# Finding the strain along [110] under uniaxial stress at which LaAlO3 (cubic perovskite) reaches a set density

Goal: a density of 6.43 g/cm³ for LaAlO3 (cubic perovskite), within 0.01 g/cm³, by adjusting the strain along [110] under uniaxial stress. All runs use PBE+D3 in SIESTA. Only the following settings can be used for a run: -3, -1.5, 0, +1.5 and +3 %.

At +3 %, the first calculation yields 6.38 g/cm³. At this point the result was too low. It is known that stretching a crystal usually lowers its density, so the next run used +1.5 % and gave 6.44 g/cm³. This result is close enough to the target of 6.43 g/cm³, and I end the search after two runs. Exactly 6.43 g/cm³ would lie at about +1.75 %, interpolated between the runs.